To find out at which strain along [110] under uniaxial stress the volume per atom of BeO (P4_2/mnm) equals 7.053 Å³ within 0.009 Å³, a series of PBEsol runs was made in the unnamed code. Keep in mind that results exist only at -2, -1, 0, +1 and +2 %.

Starting at 0 %, we get 7.134 Å³. The value so far is too high. Since stretching a crystal usually gives it more volume, the next setting to try is -1 %, which gives 7.090 Å³. Going by a straight line through the last two runs, the target should be at about -1.8 %. Running at the nearest setting, -2 %, gives 7.047 Å³. This is close enough to the target of 7.053 Å³, and the search ends after three runs.